The 9 candidates are crystals of four elements, and the aim is a formation energy of -1.8402 eV/atom within 0.1000 eV/atom. Calculations use SevenNet-0 in SevenNet, one candidate per run. The candidates and their mean nearest-neighbour distance, taken from earlier calculations:

| candidate | structure | mean nearest-neighbour distance (Å) |
|---|---|---|
| Ba2SrTi3O9 | P-3m1 | 2.165 |
| ZrRuPb2O6 | C2/m | 2.138 |
| NaLiAs2F12 | R-3m | 1.820 |
| Ti3SnPb2O9 | P-3m1 | 2.141 |
| Al12Sb2AsP9 | Cm | 2.394 |
| MnNiPtRu | Pmmm | 2.585 |
| CuAgPdSn | Pm | 2.757 |
| Al4GaAsP4 | R3m | 2.386 |
| K2LiAlF6 | Fm-3m | 2.071 |

Earlier results for crystals of four elements show that those with a larger mean nearest-neighbour distance mostly have a higher formation energy. This was used to guide the choice.

The first candidate is MnNiPtRu, with a formation energy of -0.1104 eV/atom. The value lies above the target. A smaller mean nearest-neighbour distance is therefore sought, and K2LiAlF6, at 2.071 Å, gives -3.2006 eV/atom. The last two results, joined by a straight line, point to a mean nearest-neighbour distance of about 2.297 Å. Nearest among those left is Al4GaAsP4 (2.386 Å), which gives -0.5731 eV/atom. Linear estimate: a mean nearest-neighbour distance of about 2.234 Å. Nearest remaining candidate: Ba2SrTi3O9, at 2.165 Å. Result: -3.1412 eV/atom. The search ends without a match. From the results so far and the rule of the search, the wanted crystal should have a mean nearest-neighbour distance between 2.165 Å and 2.386 Å, but none of the untried candidates falls in that range. The closest result was that of Al4GaAsP4, at -0.5731 eV/atom.